At which pressure does the lattice parameter a of KLaHf2O6 (P4/mmm) come to 4.052 Å, within 0.002 Å? This is answered with PBEsol+D3(BJ)-ATM in the unnamed plane-wave code. The calculations cover only the settings 0, 1.5, 3 and 6 GPa.

A first run is made at 3 GPa. The result is 4.029 Å. The next run uses 1.5 GPa and gives 4.041 Å. This choice follows from the last result, which was too low, and from the fact that pressure usually shortens the lattice parameters. A straight line through the last two runs reaches the target at about 0.1 GPa. The nearest setting available is 0 GPa. It gives 4.053 Å. This is within the tolerance. The search ends here.